For CdBiClO2 (P2_1/m), the strain along [001] under uniaxial stress is to be found at which the volume per atom equals 19.02 Å³ within 0.01 Å³. To this end, a series of calculations is performed in MACE 0.3.16 with MACE-MPA-0+D3(BJ). Runs were possible at -1, -0.5, 0, +0.5 and +1 % only, and the discussion below is confined to these settings.

As a starting point, the calculation at 0 % gives 19.08 Å³. At -0.5 %, the calculation gives 19.05 Å³. This setting was selected because the preceding value was too high and because stretching a crystal usually gives it more volume.

A linear estimate based on the last two runs places the target near -1.00 %. The closest setting that can be used is -1 %, and there the result is 19.02 Å³. As this value is within the tolerance of the target, the search is concluded, having required three runs in total.